Task: find the biaxial strain in the (001) plane that brings the band gap of Sr2TiO4 (I4/mmm) to 2.04 eV (tolerance 0.01 eV). Method: PBEsol, program: VASP 6.6.1. Admissible settings: -3, -2, -1 and 0 %. No intermediate values can be computed.

Starting at −2 % gives 2.10 eV. Too high. To find the direction, a second run follows at −1 %, with the result 2.04 eV. The tolerance is met, so no further run is needed.